**Which biaxial strain in the (0001) plane yields the wanted in-plane stress in K2NaCl3 (P-3m1)**

Which biaxial strain in the (0001) plane gives K2NaCl3 (P-3m1) an in-plane stress of 0.33 GPa? A deviation of up to 0.07 GPa is accepted. The in-plane stress is calculated with PBE in VASP 6.6.1. The choice of setting is limited to -2.4, -1.2, +1.2 and +2.4 %.

A first calculation at -2.4 % gives -0.77 GPa. The value so far is too low. Since more stretching needs more tensile stress, the next setting is +1.2 %. It gives 0.34 GPa. This is within the tolerance. The search ends. The exact value 0.33 GPa would fall at roughly +1.17 %, by interpolation between runs.